Exercise: choosing from crystals that contain aluminium by volume per atom

The exercise asked which of 11 crystals that contain aluminium had a volume per atom of 17.90 Å³, within 0.30 Å³. The volume per atom was calculated with PBE in Quantum ESPRESSO, one candidate at a time.

The table below listed the candidates with their mean atomic mass, which was known before the search began.

```
candidate  structure  mean atomic mass (u)
YAl2InN4        P3m1                    39
AlGa3InN5       Imm2                    42
AlMo4P2C       P-3m1                    61
YAlGaN3         P2_1                    38
Al4AuPd         R-3m                    69
Sc3AlO6           Cm                    26
KSrAl7Ge        P4mm                    39
NbAlO4          Imm2                    31
Al2GaN3       Cmc2_1                    28
MgZrAl2O6        R32                    27
LiAl2Rh      Heusler                    41
```

The choice was guided by earlier results for crystals that contain aluminium: among them, a higher mean atomic mass mostly came with a larger volume per atom.

For the first candidate, YAl2InN4, the calculation gave 13.82 Å³. Since the value was below the target, the search moved to a higher mean atomic mass with AlMo4P2C, at 61 u, which gave 14.09 Å³. The last value fell short of the target, so Al4AuPd, with its higher mean atomic mass of 69 u, was calculated next, giving 18.05 Å³. The value was close enough to 17.90 Å³, and the search stopped with this crystal.